Finding the strain along [100] under uniaxial stress that gives SrCaZrTiO6 (I-4) a chosen mean nearest-neighbour distance

Goal: a mean nearest-neighbour distance of 2.0781 Å for SrCaZrTiO6 (I-4), within 0.0002 Å, by choosing the strain along [100] under uniaxial stress. Method: PET-MAD-S 1.6+D3(BJ), run in UPET. Runs are available only at -2, -1, 0, +1 and +2 %.

We begin at 0 %. The result is 2.0772 Å. At this point the value is too low. A known fact helps here: stretching a crystal usually moves its atoms apart. It points the search toward +1 %. The value for +1 % is 2.0776 Å. A straight line through the last two runs reaches the target at about +2.3 %. The nearest available setting is +2 %. It gives 2.0781 Å. The target was 2.0781 Å. This result lies within the tolerance, so we stop after three runs.